To find the strain along [010] under uniaxial stress that brings the density of TiSi2 (Fddd) to 4.268 g/cm³, within a tolerance of 0.006 g/cm³, a sequence of LDA calculations was run with CP2K 2026.2. Only the settings -1.5, -0.75, 0, +0.75 and +1.5 % are accessible to the calculations, which restricts the comparison to these points.

The search begins at +1.5 %, where the result is 4.200 g/cm³. The result so far was too low, and since stretching a crystal usually lowers its density, the next run used +0.75 %, which gave 4.227 g/cm³. Continuing in the same direction, the next run at 0 % returns 4.255 g/cm³. Moving in the right direction without yet reaching the target, the search proceeds to -1.5 %, where the result is 4.311 g/cm³. Because the target falls between what was found at -1.5 % and at 0 %, the search continues at -0.75 %, between the two, and obtains 4.283 g/cm³. Although the neighbouring settings -0.75 % and 0 % bracket the target of 4.268 g/cm³, neither result lies within the tolerance, so no setting meets the requirement. Of the two, 0 % comes closest with 4.255 g/cm³, and linear interpolation places the target at about -0.35 %.

Each of the calculations discussed above is listed in the table that follows, in the order in which it was run.

```
strain (%)  density (g/cm³)
1.5                   4.200
0.75                  4.227
0                     4.255
-1.5                  4.311
-0.75                 4.283
```